## Which of the crystals that contain selenium has the wanted minimum optical phonon frequency?

Here the question was which of 9 crystals that contain selenium reaches a minimum optical phonon frequency of 39.99 cm⁻¹, to within 3.00 cm⁻¹. The candidates were done one after another with PBEsol in the unnamed code. Earlier calculations give the bulk modulus for every candidate, listed here:

```json
[
  {"candidate": "Mg6Se5S (C2/m)", "bulk modulus (GPa)": 66.61},
  {"candidate": "BeCdHgSe3 (P3m1)", "bulk modulus (GPa)": 55.46},
  {"candidate": "BeCu2SiSeS3 (Cm)", "bulk modulus (GPa)": 91.79},
  {"candidate": "MgGeSe3 (R-3)", "bulk modulus (GPa)": 61.32},
  {"candidate": "Zn5Cd2Se7 (R3m)", "bulk modulus (GPa)": 59.71},
  {"candidate": "Cd6SeS5 (P-4m2)", "bulk modulus (GPa)": 59.78},
  {"candidate": "LiIn2AgSe4 (I-4)", "bulk modulus (GPa)": 41.24},
  {"candidate": "IrSnSe (P2_1/c)", "bulk modulus (GPa)": 134.87},
  {"candidate": "AlGaIn2Se6 (R3)", "bulk modulus (GPa)": 70.25}
]
```

Among crystals that contain selenium, a higher bulk modulus has mostly gone with a higher minimum optical phonon frequency in earlier results. I used that to guide the choice. I started with IrSnSe, which gives 81.01 cm⁻¹. The value is too high. Going to a lower bulk modulus leads to BeCu2SiSeS3 at 91.79 GPa, which gives 98.74 cm⁻¹. Against expectation, the result for BeCu2SiSeS3 is further from the target. The bulk modulus is evidently not the whole story, so the search continues. To lower the result, we select LiIn2AgSe4, with a lower bulk modulus of 41.24 GPa. Its value is 38.44 cm⁻¹. That is close enough to 39.99 cm⁻¹, so the search stops with this crystal.